Finding the pressure that gives TaSbO5 (I4mm) a chosen lattice parameter c

We seek the pressure at which TaSbO5 (I4mm) has a lattice parameter c of 9.011 Å, to within 0.040 Å, and we use PET-OMAD-S in UPET to find it. We can run the calculation only at 0, 2.5, 5, 7.5 and 10 GPa.

At 5 GPa, the starting point, the calculation yields 8.842 Å. So far the value is too low. Given that pressure usually shortens the lattice parameters, the search turns to 0 GPa, where the calculation yields 9.173 Å.

A linear estimate from the last two runs places the target near 2.4 GPa. We run at 2.5 GPa, the closest available setting, and obtain 9.007 Å. This lies within the tolerance, and the search ends after three runs.